**The biaxial strain in the (0001) plane required for a target mean nearest-neighbour distance in Mg3CdTeS3 (P3m1)**

The aim was to find the biaxial strain in the (0001) plane for which the mean nearest-neighbour distance of Mg3CdTeS3 (P3m1) equals 2.499 Å within 0.001 Å. All runs used r2SCAN in VASP 6.6.1. Calculations are available only at the following settings: -1, 0, +1 and +2 %.

At 0 %, the calculation gives 2.505 Å.

It is known that stretching a crystal usually moves its atoms apart. As the value so far was too high, the search moved to −1 %, where the result was 2.499 Å. With the target of 2.499 Å reproduced within the tolerance, the search is complete.